**Search for the share of S replaced by Se that yields a specified lattice parameter a in NbWTe2S2 (P3m1)**

The question addressed here is which share of S replaced by Se yields a lattice parameter a of 3.542 Å for NbWTe2S2 (P3m1), within 0.003 Å. It is answered by rVV10 calculations in the unnamed code. The set of settings for which runs are possible is limited to 0, 25, 50, 75 and 100 %.

The initial run is performed at 75 % and gives 3.524 Å. This value is too low. Since a single run does not show in which direction the setting must be changed, a second calculation is performed at 25 %, which gives 3.491 Å. The last change moved the result away from the target. The setting is therefore changed in the opposite direction, to 100 %, which gives 3.544 Å. This is within the tolerance of the target, 3.542 Å, and the search was ended after three runs.